The task in this entry is to find the pressure at which the density of NaWO3 (cubic perovskite) comes to 7.21 g/cm³, with a tolerance of 0.01 g/cm³. I use PBEsol in the unnamed plane-wave code. Only the settings -2, -1, 0, 0.3, 0.7, 1.5, 3, 5, 7.5 and 10 GPa are open to calculation.

I start at 0 GPa and obtain 7.27 g/cm³.

I next try -1 GPa, because the current value is too high and pressure raises the density. The run gives 7.24 g/cm³.

On a straight line through the last two runs the target lies at about -2.00 GPa, so I go to -2 GPa, the nearest setting on offer. It gives 7.21 g/cm³.

With this value inside the tolerance, the search is complete after three runs.

I list all runs described above in the order in which I made them.

```
pressure (GPa)  density (g/cm³)
0                          7.27
-1                         7.24
-2                         7.21
```